Selecting among crystals of three elements by Young's modulus

Among 12 crystals of three elements, one with a Young's modulus of 277.81 GPa, to within 10.00 GPa, is sought. Each candidate is calculated in turn with SevenNet-l3i5 in SevenNet 0.13.0.

The table lists the volume per atom of each candidate from earlier calculations.

| candidate | volume per atom (Å³) |
|---|---|
| Co2NiRu2 (R3m) | 12.448 |
| CdSnN2 (P3m1) | 16.444 |
| LiMg2Au (R-3m) | 18.689 |
| MnRu5Sn6 (C2/m) | 19.771 |
| Al4GeO8 (C2/m) | 10.209 |
| SiSn2Pb (R3m) | 34.253 |
| TaSbO5 (C2/m) | 14.130 |
| HfV2C3 (C2/m) | 10.146 |
| Ti2AlRu (P4/mmm) | 15.245 |
| Al2SbAs (R3m) | 27.081 |
| Pb4SeS3 (C2/m) | 27.835 |
| TiVC2 (Imma) | 9.576 |

Earlier data on crystals of three elements show that the Young's modulus is mostly lower where the volume per atom is larger. This holds for crystals of three elements and directs the search. For TiVC2, the first candidate, the Young's modulus comes out as 391.97 GPa. The result exceeds the target. CdSnN2, whose volume per atom is larger at 16.444 Å³, follows and gives 95.10 GPa. A linear estimate from the last two results gives a volume per atom of about 12.217 Å³. Of the remaining candidates, Co2NiRu2 (12.448 Å³) is closest. It yields 199.13 GPa. With the value too low, the next candidate is HfV2C3, with a smaller volume per atom (10.146 Å³). It yields 387.09 GPa. Linear estimation places the target at a volume per atom near 11.484 Å³. Among the candidates left, Al4GeO8 lies nearest, at 10.209 Å³, and its result is 236.70 GPa. Over five runs, no crystal with the wanted volume per atom was found. The rule guiding the search, together with the results, puts this value between 10.146 Å³ and 10.209 Å³. None of the untried candidates lies in that interval. Al4GeO8 came closest, at 236.70 GPa.